Searching crystals that contain gallium for a target band gap

The search asks which of 13 crystals that contain gallium has a band gap of 4.8 eV, within 0.2 eV. The band gap is calculated with HSE06 in VASP 6.6.1, one candidate at a time. The calculations start from crystal structures that had previously been relaxed with LDA.

Each candidate's mean atomic mass was already known, and these values are collected below.

```
candidate	structure	mean atomic mass (u)
ScAlGaInO6	R3	35
Al2Ga3As2P3	R3m	51
YScGaN3	P3m1	41
ScAlGa2Se6	R3	69
Sc2Al6Ga3InP12	P1	39
GaP	zinc blende	50
YGaN2	P3m1	47
Ga3B3Sb5As	Cm	77
Al3Ga2P5	R3m	38
AlGa3B2Sb5As	Cm	78
Sc2AlGaO6	P-6m2	28
ScGaO3	P6_3/mmc	33
Ga2S3	Imm2	47
```

Since earlier results for crystals that contain gallium show that those with a higher mean atomic mass mostly have a smaller band gap, the mean atomic mass served as a guide in choosing the next candidate.

For Ga2S3, the first crystal tried, the result is 2.6 eV. That result is too low, so the next candidate is a crystal with a lower mean atomic mass: Sc2AlGaO6, whose mean atomic mass is 28 u. It gives 5.2 eV. The last two results, joined by a straight line, point to a mean atomic mass of about 31 u. Since ScGaO3 comes nearest among those left, with 33 u, it is calculated next and gives 4.9 eV. That result matches the target of 4.8 eV, so this crystal is the one that was sought.